**Screening crystals that contain gallium for a target minimum direct gap**

A search was undertaken among 14 crystals that contain gallium for a minimum direct gap of 2.4 eV, within 0.1 eV. Candidates are treated individually, with WC in SIESTA 5.4.2.

The table below gives the known mean atomic mass for every candidate.

| candidate | structure | mean atomic mass (u) |
|---|---|---|
| AlGa7As5P3 | Cm | 61 |
| Ga4N3F3 | Cm | 38 |
| ScGaInBN4 | P2/m | 37 |
| GaIn2N3 | Immm | 57 |
| GaInP2 | P-4m2 | 62 |
| Al2GaIn2P5 | Cm | 51 |
| Al2Ga3InP6 | P3m1 | 47 |
| AlGa2N3 | Cm | 35 |
| Sc3Zn2GaO8 | R-3m | 33 |
| Ga4P3F3 | Cm | 43 |
| GaCuSe2 | I-42d | 73 |
| AlGa2N3 | P6_3mc | 35 |
| GaAgO2 | P6_3/mmc | 52 |
| Ga4As3F3 | Cm | 56 |

Within crystals that contain gallium, earlier results suggest that the minimum direct gap is mostly smaller where the mean atomic mass is higher. The candidates are chosen with this in mind.

The search started from Ga4As3F3, for which the calculated minimum direct gap is 0.7 eV. The result lies below the target. Accordingly, Sc3Zn2GaO8 was selected, whose mean atomic mass of 33 u is lower. Its calculation yielded 3.0 eV. The last two results, taken on a straight line, point to a mean atomic mass of approximately 39 u. This is best matched among the remaining crystals by Ga4N3F3, with 38 u. The result was 0.8 eV. Because the result is too low, a candidate with a lower mean atomic mass followed, namely AlGa2N3 (P6_3mc) with 35 u. The calculated value is 2.5 eV. The result matches the target of 2.4 eV, so this is the crystal that was looked for.